Search for a target formation energy among crystals of space group Cmmm

Which of 10 crystals of space group Cmmm has a formation energy of −0.398 eV/atom, within 0.080 eV/atom? To answer this, the formation energy is computed with PW91, using SIESTA, for one candidate at a time.

The following table summarizes the mean nearest-neighbour distance of the candidates, as obtained in earlier calculations.

```
candidate  mean nearest-neighbour distance (Å)
V3Ga                                     2.612
ZrHfO4                                   2.102
TiIrO4                                   1.987
TaPF                                     2.299
CuSbF4                                   2.142
Ni3Pt                                    2.576
NbW3                                     2.754
YIn3N4                                   2.367
IrWO4                                    1.985
RuWO4                                    1.975
```

Earlier results for crystals of space group Cmmm indicate that the mean nearest-neighbour distance and the formation energy mostly rise together. Candidates with a larger mean nearest-neighbour distance are therefore expected to have a higher formation energy. The first calculation is made for V3Ga and yields −0.075 eV/atom. This is too high, so the next candidate should have a smaller mean nearest-neighbour distance: Ni3Pt, with 2.576 Å. It gives −0.028 eV/atom. Contrary to the rule of thumb, Ni3Pt gives a value further from the target. This shows that the mean nearest-neighbour distance does not decide the outcome alone, and the search goes on. Since the result is above the target, a crystal with a smaller mean nearest-neighbour distance is chosen next. This is YIn3N4, whose mean nearest-neighbour distance is 2.367 Å, and its result is −0.442 eV/atom. Since this result is within the tolerance of the target value, the search among the candidates is complete.